Task: find the biaxial strain in the (001) plane that brings the mean nearest-neighbour distance of GaCuSe2 (I-42d) to 2.456 Å. The result may deviate by 0.001 Å. We compute with MACE-MPA-0 in MACE 0.3.16. We can run the calculation at 0, +1, +2 and +3 %, and at no other setting.

A run at 0 % comes first. It returns 2.443 Å. The value so far is too low. We know that stretching a crystal usually moves its atoms apart. The next setting is therefore +2 %. It gives 2.457 Å. This is within the tolerance. The search ends. Interpolated between runs, the exact target of 2.456 Å lies near +1.86 %.